The question here is at which pressure the mean nearest-neighbour distance of ZnCrFeHg (P4mm) reaches 2.5685 Å, within 0.0020 Å. I answered it with PBEsol calculations in GPAW 26.7.0. Only a fixed set of settings could be run, namely 0, 2, 4, 6 and 8 GPa.

The first run, at 0 GPa, gave 2.6131 Å. The last result was too high, and because pressure usually brings the atoms closer together, the following run used 4 GPa. It returned 2.5874 Å.

The direction was correct, the distance not. At 6 GPa, further along, the result was 2.5756 Å. The last two runs, joined by a straight line, point to about 7.2 GPa. I therefore calculated at 8 GPa and obtained 2.5647 Å. The search ended without a match. The target of 2.5685 Å falls between the results for the neighbouring settings 6 GPa and 8 GPa, but both lie outside the tolerance. I report 8 GPa as the closest, at 2.5647 Å, and linear interpolation places the target near 7.3 GPa.